## Searching among crystals that contain magnesium for a prescribed effective hole mass

The question here is which of 10 crystals that contain magnesium has an effective hole mass of 1.205 mₑ, within 0.100 mₑ. The effective hole mass is calculated with PBE+D3 in CP2K 2026.2, for one candidate at a time.

Earlier calculations provide the minimum direct gap for every candidate, as collected below.

| candidate | structure | minimum direct gap (eV) |
|---|---|---|
| MgGa2N2 | R-3m | 1.5 |
| MgZn2Se3 | Imm2 | 1.7 |
| SrMg2N2 | P-3m1 | 1.6 |
| MgSiO3 | Imm2 | 4.2 |
| CaMg2Sb2 | P-3m1 | 1.2 |
| Ba3CaMg2B3O9F3 | R3 | 4.1 |
| MgZnTe2 | P-4m2 | 1.5 |
| MgZnBr4 | Cmmm | 1.9 |
| MgZnSn2O4 | I4mm | 1.5 |
| Ba3Mg2CdB3O9F3 | R3 | 3.6 |

Among crystals that contain magnesium, a larger minimum direct gap has mostly gone together with a larger effective hole mass in earlier results. The search makes use of this tendency. For the first candidate, CaMg2Sb2, the effective hole mass is found to be 0.191 mₑ. Being too low, this points towards a larger minimum direct gap. The candidate MgZnBr4, with a minimum direct gap of 1.9 eV, gives 1.186 mₑ. This meets the target 1.205 mₑ within the tolerance, and the search among the crystals concludes after two runs.